The goal is to find the pressure at which the change in volume per atom for FeCoNi (I4mm) comes to −7.622 %, within 0.300 %. I ran MACE-MPA-0 calculations in MACE 0.3.16 at several settings. Keep in mind that runs are only possible at 4, 8, 12 and 16 GPa, so the answer has to be one of those settings.

First run: 4 GPa, giving −2.216 %.

That first value was too high, and because it came from the setting at the edge of the range, there's just one direction left to try. 12 GPa came next and gave −6.004 %.

A straight-line fit to the last two runs points to about 15.4 GPa. The nearest setting is 16 GPa, with a result of −7.601 %.

That's within the tolerance, so the search is done.